The goal is a volume per atom of 9.8 Å³, with a tolerance of 0.6 Å³, among 11 crystals of three elements. We work through them one by one with LDA calculations in SIESTA 5.4.2. The table gives the mean atomic mass for each candidate, which we have already.

| candidate | mean atomic mass (u) |
|---|---|
| TaPtS4 (P2/m) | 84.05 |
| Mg3CdO4 (Cm) | 31.17 |
| Sb2TeS2 (R3m) | 87.05 |
| B4P3N (Cm) | 18.77 |
| InAuSe2 (P-4m2) | 117.43 |
| In4PN3 (P-43m) | 66.53 |
| ZrWC2 (R-3m) | 74.77 |
| ZrHfO4 (I-4m2) | 55.62 |
| Ga3SbAs2 (I-4m2) | 80.13 |
| TiFe2O4 (spinel) | 31.94 |
| BaSrO2 (P4/mmm) | 64.24 |

The choice is guided by earlier results for crystals of three elements, in which a higher mean atomic mass mostly came with a larger volume per atom.

1. The first candidate is ZrHfO4, which gives 13.7 Å³.
2. Too high. We go to a lower mean atomic mass and take TiFe2O4, whose mean atomic mass is 31.94 u. That gives 10.3 Å³.

That is within the tolerance, so this crystal is the one we were looking for, found after two runs.